Finding a crystal with a target effective electron mass among crystals that contain lead

This search asks which of 8 crystals that contain lead reaches an effective electron mass of 0.33 mₑ, with a tolerance of 0.02 mₑ. The calculations use revPBE in SIESTA and treat the candidates one by one. For these calculations we started from crystal structures that had been relaxed with PBEsol.

The band gap of each candidate is already known from earlier calculations, and the table below lists it.

| candidate | structure | band gap (eV) |
|---|---|---|
| Si4GePbN8 | F-43m | 1.977 |
| Ba2HfPbO6 | P4/mmm | 0.353 |
| Ba2TiPbO6 | P4/mmm | 0.630 |
| Cs2Pb2I3Br3 | Pmm2 | 1.486 |
| CdPbS2O6 | Pm | 2.692 |
| Ba2ZrPbO6 | P4/mmm | 0.388 |
| Pb4TeSe2S | P4mm | 0.440 |
| TiSnPb2O6 | Amm2 | 2.264 |

For crystals that contain lead, earlier results suggest that a larger band gap usually goes together with a larger effective electron mass. This gives us a useful hint about which candidate to try next. We begin with Ba2HfPbO6, whose effective electron mass comes out as 0.17 mₑ. To bring the value up toward the target, we pick a crystal with a larger band gap, namely Ba2TiPbO6 with 0.630 eV. It yields 0.29 mₑ. That falls short of the target, so we move to a larger band gap and calculate Cs2Pb2I3Br3 (1.486 eV). The result is 0.43 mₑ. At this point the search has come to an end without a match. Judging from the results so far and the rule that guided the search, the crystal we are looking for should have a band gap between 0.630 eV and 1.486 eV. However, none of the candidates we have not yet tried falls in that range, so there is nothing left to test. The closest result we obtained was that of Ba2TiPbO6, at 0.29 mₑ, after three runs in total.